Finding the biaxial strain in the (001) plane at which HfWO5 (Pm) reaches a given mean nearest-neighbour distance

Using PBE in SIESTA 5.4.2, we search for the biaxial strain in the (001) plane at which the mean nearest-neighbour distance of HfWO5 (Pm) lies within 0.0007 Å of 1.9105 Å. The setting cannot be varied freely here, because results can be obtained at -2, -1, 0, +1 and +2 % and at no other values.

At -2 %, the starting point, the result is 1.8997 Å. At this stage the value is too low. It is known that stretching a crystal usually moves its atoms apart, and so the setting 0 % should bring the value closer to the target. The run gives 1.9074 Å. A straight line through the last two runs reaches the target at about +0.8 %. The nearest available setting is +1 %, and it gives 1.9104 Å. That is close enough to 1.9105 Å to meet the tolerance, and the search is therefore finished.

The runs discussed so far are gathered here, listed in the order in which they were performed.

```
strain (%)  mean nearest-neighbour distance (Å)
-2                                       1.8997
0                                        1.9074
1                                        1.9104
```